Which of 9 crystals that contain titanium has a density of 4.87 g/cm³, within 0.10 g/cm³? The density is calculated for one candidate at a time, with PBEsol in the unnamed code. The mean atomic mass of each candidate is already known:

| candidate | mean atomic mass (u) |
|---|---|
| ZrTi4N5 (I4/m) | 35.3 |
| TiCd2SiO6 (Fm-3m) | 39.7 |
| TiAl2Ni (P4/mmm) | 40.1 |
| SrZrTi2O6 (P4/mmm) | 37.1 |
| Ti4CN2 (I4/mmm) | 33.1 |
| TiTa2CrO8 (Imm2) | 49.1 |
| MgTi2 (P6_3/mmc) | 40.0 |
| TiAlCuRh (P4mm) | 60.3 |
| TiTaNbCN2 (P1) | 60.3 |

Among crystals that contain titanium, earlier results link mean atomic mass and density. A higher mean atomic mass mostly means a higher density. We pick candidates on that basis.

We begin with MgTi2 and get 3.73 g/cm³. The result is below the target. We pick a crystal with a higher mean atomic mass. This is TiTa2CrO8, at 49.1 u. It gives 7.47 g/cm³. The last two results give a straight line. The target lies at a mean atomic mass of about 42.8 u. Of the candidates left, TiAl2Ni is closest (40.1 u). It gives 4.86 g/cm³. Result: TiAl2Ni, with 4.86 g/cm³. This is close enough to 4.87 g/cm³. In total, three runs were made.